Calculations with PET-OMat-S, performed in UPET, are used to locate the biaxial strain in the (001) plane at which SiGeSn2 (Pmm2) has a density of 4.798 g/cm³, within 0.010 g/cm³. Within this study, a crystal can be computed at -1.5, 0, +1.5 and +3 % only.

An initial run is made at 0 %, and it gives 4.865 g/cm³. It is well established that stretching a crystal usually lowers its density. As the current result was too high, the setting +1.5 % was the sensible next choice, and it returned 4.791 g/cm³. With this result inside the tolerance, the search is complete after two runs. Interpolation suggests that the precise value of 4.798 g/cm³ lies at around +1.36 %.